The aim is to find, among 13 crystals of space group I4/mmm that contain palladium, one with a mean nearest-neighbour distance of 2.7286 Å, within 0.0090 Å. Candidates are calculated one after another with r2SCAN in VASP.

The known mean atomic masses of the candidates are listed below.

<table>
<tr><th>candidate</th><th>mean atomic mass (u)</th></tr>
<tr><td>SrPd2Ge2</td><td>89.1</td></tr>
<tr><td>SrPd2Si2</td><td>71.3</td></tr>
<tr><td>CoPd8</td><td>101.1</td></tr>
<tr><td>HfPd2</td><td>130.4</td></tr>
<tr><td>Pd</td><td>106.4</td></tr>
<tr><td>Nb3Pd4</td><td>100.6</td></tr>
<tr><td>Na2PdI6</td><td>101.5</td></tr>
<tr><td>CaPd2As2</td><td>80.6</td></tr>
<tr><td>MgPd3</td><td>85.9</td></tr>
<tr><td>Au3Pd</td><td>174.3</td></tr>
<tr><td>Li3Pd</td><td>31.8</td></tr>
<tr><td>La2PdO4</td><td>64.0</td></tr>
<tr><td>AuPd3</td><td>129.1</td></tr>
</table>

The search relies on a trend seen in earlier results for crystals of space group I4/mmm that contain palladium. Those with a higher mean atomic mass mostly have a larger mean nearest-neighbour distance.

For a start, SrPd2Si2 is taken. Its mean nearest-neighbour distance is 2.6444 Å.

That is too low, so the next candidate has a higher mean atomic mass: SrPd2Ge2, with 89.1 u. It gives 2.6964 Å.

A straight line through the last two results puts the target at a mean atomic mass of about 100.1 u. Of the remaining candidates, Nb3Pd4 comes nearest, with 100.6 u, and gives 2.7232 Å.

This is the crystal the search was aiming for.